### The maximum zone-centre phonon frequency without LO shift of crystals of space group P3m1 and the search for a target value

The question is which of 12 crystals of space group P3m1 has a maximum zone-centre phonon frequency without LO shift within 10.00 cm⁻¹ of 907.82 cm⁻¹. Calculations with PBE in VASP are made for one candidate after another. The following table lists the mean atomic mass, which is known for every candidate.

```
candidate  mean atomic mass (u)
In3SbAsN                     93
Si4SnC5                      29
ScGaIn2N4                    50
Y3GaN4                       49
Nb2CO                        53
MgHgSe2                      96
TaVC                         81
Ca2CdHgS4                    65
MgHgO2                       64
ZnSiP2                       39
MgHgS2                       72
Mg2HgTe2S                    89
```

Earlier results for crystals of space group P3m1 point to a relation between mean atomic mass and maximum zone-centre phonon frequency without LO shift. A higher mean atomic mass mostly comes with a lower maximum zone-centre phonon frequency without LO shift. The search is guided by this relation. The first candidate, Mg2HgTe2S, gives 331.71 cm⁻¹. A result that is too low calls for a lower mean atomic mass. The candidate Si4SnC5 has 29 u. It yields 905.36 cm⁻¹. With this result, the target of 907.82 cm⁻¹ is met within the tolerance. The crystal sought has thus been found.